Finding the share of Ba replaced by Sr at which BaCoO2 (P3_121) reaches a target formation energy

In this exercise, we look for the share of Ba replaced by Sr at which BaCoO2 (P3_121) has a formation energy of −1.9772 eV/atom, to within 0.0008 eV/atom. The calculations use LDA in VASP. The settings you can choose from are 0, 33.3, 66.7 and 100 %, and nothing in between can be run.

At 100 %, the first calculation gives −1.9856 eV/atom. With 66.7 %, the next run gives −1.9806 eV/atom. This is the only direction left, because the first run used the last setting at one end of the range and its value was too low.

The linear estimate from the last two runs is about 44 %. Of the available settings, 33.3 % is nearest. It gives −1.9768 eV/atom. This is within the tolerance, so the search ends here.